The target is a density of 5.15 g/cm³ for MgGa2GeN4 (I-4), with a tolerance of 0.02 g/cm³, and the setting to be varied is the biaxial strain in the (110) plane. The calculations are done with PET-MAD-S 1.6 in UPET. For this question, the available settings are -1.5, 0, +1.5 and +3 %. Runs at any setting in between cannot be made.

The initial run is made at 0 % and gives 5.27 g/cm³.
Stretching a crystal usually lowers its density, as is known from physics. With the current value too high, this fixes the side on which the next setting lies, and +1.5 % was therefore run. Its result was 5.15 g/cm³.
This is close enough to the target to end the search, which took two runs in total.